Using SevenNet-l3i5 in SevenNet 0.13.0, we calculate the substitution energy of 11 nitrogen-doped crystals one by one until a value of 1.74 eV, within 0.10 eV, is found. As a starting point, earlier calculations supply the change in volume per atom of each candidate, summarised below.

\begin{tabular}{lrrr}
\hline
candidate & crystal structure & defect & change in volume (\%) \\
\hline
TaC & rock salt & N-doped, cell of 32 atoms & -0.2 \\
RuO2 & P4\_2/mnm & N-doped, cell of 24 atoms & 0.3 \\
Zr4Pd2O & Fd-3m & N-doped, cell of 28 atoms & -0.1 \\
Ta2O5 & Cmmm & N-doped, cell of 28 atoms & 0.4 \\
LuGaIn2O6 & R3 & N-doped, cell of 40 atoms & 0.4 \\
Ti2O & CdI2 type & N-doped, cell of 27 atoms & 0.6 \\
MgAl2O4 & R3m & N-doped, cell of 28 atoms & 0.9 \\
Ba3Ti2TaO9 & P-3m1 & N-doped, cell of 30 atoms & 0.1 \\
Zn4SO3 & P-43m & N-doped, cell of 32 atoms & -0.1 \\
CaPd3O4 & Pm-3n & N-doped, cell of 32 atoms & -0.4 \\
SrCaIr3O8 & R3m & N-doped, cell of 26 atoms & -0.1 \\
\hline
\end{tabular}

The search is guided by a trend seen in earlier results for nitrogen-doped crystals, namely that those with a larger change in volume per atom mostly also have a higher substitution energy.

1. The first candidate is N-doped Ba3Ti2TaO9. Its substitution energy is 2.85 eV.
2. To bring the value down, the next candidate is N-doped Zr4Pd2O, with a smaller change in volume per atom, namely -0.1 %. Its result is 1.69 eV.

This is close enough to the target of 1.74 eV, so this is the crystal we set out to find.